**Finding the strain along [110] under uniaxial stress for a target Fermi velocity in Mn3Ga (Fm-3m)**

The question is at which strain along [110] under uniaxial stress the Fermi velocity of Mn3Ga (Fm-3m) reaches 2.05 ×10⁵ m/s, within 0.01 ×10⁵ m/s. Calculations with PBE in CP2K answer it. The crystal structures had been relaxed beforehand with a different method, PBEsol. The only settings that can be computed are 0, +1.5, +3 and +4.5 %.

At 0 %, the first run gives 1.86 ×10⁵ m/s. The first run was made at a setting at one end of the range, and its value was too low, so only settings on one side remain. The next run therefore uses +1.5 %, which gives 1.95 ×10⁵ m/s. A straight line through the last two runs reaches the target at about +3.2 %. The nearest available setting is +3 %. It gives 2.05 ×10⁵ m/s. That meets the target of 2.05 ×10⁵ m/s. No further runs are needed.